The aim is to find the pressure at which the density of ZrHf (Cmmm) reaches 10.349 g/cm³ within 0.020 g/cm³. Each run uses PBE in VASP. Only the settings 0, 1.5, 3 and 4.5 GPa are available for calculation.

A first calculation at 1.5 GPa gives 10.061 g/cm³. The last result was too low. The relevant physical fact is that pressure raises the density. Accordingly, 3 GPa was chosen next. This run gave 10.209 g/cm³.

A linear estimate gives about 4.4 GPa. The nearest setting that can be used is 4.5 GPa. It gives 10.354 g/cm³. The target is met within the tolerance. The search ends with this run.